Our aim is a mean nearest-neighbour distance of 2.630 Å for TiCu (WC type), within 0.003 Å, by choosing the biaxial strain in the (0001) plane. We find the right setting through PBEsol calculations done with VASP 6.6.1. We are restricted here to a fixed set of settings, namely -2.4, -1.6, -0.8 and 0 %.

A first run at 0 % gives a value of 2.649 Å. The result is too high. Physics helps with the next choice here: stretching a crystal usually moves its atoms apart. Following this, we move to -1.6 %, which gives 2.606 Å.

Fitting a straight line to the last two points, we expect the target at roughly -0.71 %. The closest available choice, -0.8 %, yields 2.628 Å. With this, the target of 2.630 Å is met within the tolerance, and we stop.

The following table gathers every run discussed so far, listed in the order in which they were performed.

| strain (%) | mean nearest-neighbour distance (Å) |
|---|---|
| 0 | 2.649 |
| -1.6 | 2.606 |
| -0.8 | 2.628 |